Runs with r2SCAN in GPAW 26.7.0 were used to locate the biaxial strain in the (001) plane at which the band gap of CsF (rock salt) equals 5.89 eV to within 0.01 eV. The set of possible settings is fixed: 0, +0.75, +1.5 and +2.25 %.

A first calculation at 0 % returns 6.10 eV.

The opening run was at the limit of the settings and gave too high a value. All other settings are therefore on the same side, and +1.5 % came next. It returned 5.96 eV.

The straight line through the two most recent points crosses the target at about +2.25 %. Running at +2.25 %, the nearest option, gives 5.89 eV.

That result is within the tolerance of the target, which ends the search.